The aim was a mean nearest-neighbour distance of 2.0297 Å for SrGeO3 (R32), with a tolerance of 0.0040 Å, reached by varying the pressure. All runs were done in the unnamed plane-wave code at the PBE level. Runs were available for 0, 5, 10, 15 and 20 GPa, and only for these.

At 15 GPa, the starting point, the result was 1.9971 Å. The value so far was too low. Because pressure usually brings the atoms closer together, the next run used 5 GPa, which gave 2.0317 Å. With this the target of 2.0297 Å was met within the tolerance, and the search stopped. By interpolating between the runs, the setting for exactly 2.0297 Å was estimated at about 5.58 GPa.